# Which of the crystals that contain antimony has the wanted volume per atom

The task is to find, among 10 crystals that contain antimony, a crystal with a volume per atom of 33.629 Å³, give or take 0.300 Å³. We compute the candidates one by one with MACE-MPA-0 in MACE.

The table lists the known mean atomic mass of every candidate.

| candidate | mean atomic mass (u) |
|---|---|
| InAlSb2 (C222) | 96.3 |
| GaIn2Sb3 (C222_1) | 110.8 |
| AlGaIn2Sb4 (R3m) | 101.7 |
| NaMgSb (P4/nmm) | 56.4 |
| GaSb (R-3m) | 95.7 |
| Li6BiSb (Pmmn) | 46.5 |
| GaIn4Sb3As2 (R3m) | 104.4 |
| PdSb2 (C2/c) | 116.6 |
| BaMg2Sb2 (I4/mmm) | 85.9 |
| AlGaSbP (P3m1) | 62.4 |

Among crystals that contain antimony, mean atomic mass and volume per atom mostly rise together: a higher mean atomic mass tends to mean a larger volume per atom. This guides our choice. First candidate: NaMgSb, with 27.697 Å³. Below target. BaMg2Sb2 has a higher mean atomic mass, 85.9 u, and gives 31.487 Å³. A line through the last two points suggests a mean atomic mass of roughly 102.6 u. Among those left, AlGaIn2Sb4 is closest at 101.7 u and gives 32.909 Å³. Fitting a straight line to the last two results points to about 109.7 u in mean atomic mass. Among those left, GaIn2Sb3 is nearest with 110.8 u. Its result is 33.834 Å³. The result meets the target of 33.629 Å³, so this is our crystal.